## Choice of strain along a shortest lattice vector under uniaxial stress for a set mean nearest-neighbour distance of InTeI (single layer)

This entry seeks the strain along a shortest lattice vector under uniaxial stress at which InTeI (single layer) has a mean nearest-neighbour distance of 2.802 Å. A deviation of 0.001 Å is accepted. The runs use SevenNet-l3i5+D3(BJ) in SevenNet. The permitted settings are 0, +0.75, +1.5 and +3 %. Runs at other settings are not possible.

Starting at 0 % gives a value of 2.784 Å. The value so far is too low. It is known that stretching a crystal usually moves its atoms apart. The next setting is chosen on the side this points to. That setting is +1.5 %. It gives 2.793 Å. By a linear estimate, the target lies near +3.00 %. The next run uses +3 %, which is nearest. It gives 2.802 Å. This value counts as a match for the target of 2.802 Å. The search ends here.